Si (diamond): finding the strain along [110] under uniaxial stress that gives a chosen volume per atom

For Si (diamond), the volume per atom depends on the strain along [110] under uniaxial stress. Runs with LDA in CP2K 2026.2 are used to find where it equals 20.059 Å³, within 0.020 Å³. The settings open to calculation are 0, +1.5, +3 and +4.5 %.

The first run, at 0 %, gives 19.568 Å³. At this stage the value is too low. Because stretching a crystal usually gives it more volume, the search moves to +1.5 %. The result is 19.735 Å³.

A straight line through the last two runs reaches the target at about +4.4 %. The nearest available setting is +4.5 %, and it gives 20.047 Å³. This meets the target of 20.059 Å³ within the tolerance. The search stops after three runs.

For reference, the next table records every run in this section. The rows follow the order in which the runs were made.

```
strain (%)	volume per atom (Å³)
0	19.568
1.5	19.735
4.5	20.047
```